# Tuning the ionisation energy of ScN (rock salt) by thickness of a film with (001) faces

At which thickness of a film with (001) faces does ScN (rock salt) have an ionisation energy of 4.46 eV, within 0.01 eV? To be answered by PBE0 calculations in the unnamed plane-wave code. Input structures: relaxed with PBE. Runs are available only at 6.8, 11.3, 15.8 and 20.3 Å.

The first calculation, at 11.3 Å, gives 4.43 eV. Below target, direction unknown from one point. Second run at 20.3 Å gives 4.49 eV.

Since the target falls between 11.3 Å and 20.3 Å, the next run is at 15.8 Å. It gives 4.47 eV. The result is close enough to 4.46 eV. Search ends.